Calculations with MACE-MPA-0 in MACE 0.3.16 were used to find, among 10 crystals of three elements, one whose maximum zone-centre phonon frequency without LO shift is 211.5 cm⁻¹, within 20.0 cm⁻¹. One candidate was calculated at a time. For each candidate the mean nearest-neighbour distance was known beforehand from earlier calculations, as shown in the following table.

```
candidate  structure  mean nearest-neighbour distance (Å)
TiFe2Pd         P4mm                               2.5680
ZrHf5N6       P4/mmm                               2.2564
ReMoO5            Cc                               1.8971
FePdB             Cm                               2.1460
Co2NiRu        P-6m2                               2.5139
Mn2AsCl        P-6m2                               2.6145
SrNi2Sb2       P-4m2                               2.6862
Al2GaN3         Immm                               2.0406
As2Te2O       P4/nmm                               2.5224
Th2GaH4       I4/mcm                               2.2497
```

For crystals of three elements, a larger mean nearest-neighbour distance has been found in earlier results to go mostly with a lower maximum zone-centre phonon frequency without LO shift. The choice was guided by this.

For FePdB, the first candidate, the maximum zone-centre phonon frequency without LO shift came out as 495.9 cm⁻¹. The result exceeded the target, and ZrHf5N6, whose mean nearest-neighbour distance was 2.2564 Å, was chosen for its larger mean nearest-neighbour distance. It gave 465.6 cm⁻¹. To bring the result down, Co2NiRu was taken next, as its mean nearest-neighbour distance of 2.5139 Å is larger. It gave 234.5 cm⁻¹. By a linear estimate through the last two results, the target lies at a mean nearest-neighbour distance of about 2.5395 Å. Among the remaining candidates, As2Te2O is closest, at 2.5224 Å, and gave 295.4 cm⁻¹. The result for As2Te2O moved away from the target, against the rule of thumb, so the mean nearest-neighbour distance is not all that counts. The search was continued. To bring the result down, Mn2AsCl was taken next, as its mean nearest-neighbour distance of 2.6145 Å is larger. It gave 222.9 cm⁻¹. With this value the target of 211.5 cm⁻¹ is reached within the tolerance, and this crystal was taken as the answer after five runs.